The aim of this part of the work was to locate the share of Ta replaced by Ti for which the Drude plasma energy of TaC (rock salt) equals 6.69 eV within a tolerance of 0.20 eV. The calculations were carried out with PBEsol in VASP. Since runs are possible only at 0, 33.3, 66.7 and 100 %, the answer is restricted to these values.

The first calculation, at 0 %, gives 8.31 eV. With the first run at the edge of the range giving too high a value, the search could continue in one direction only, and the run at 33.3 % then gave 6.66 eV.

This is close enough to the target of 6.69 eV to fall within the tolerance, which ended the search. An interpolation between the calculated points places the exact value of 6.69 eV at approximately 32.7 %.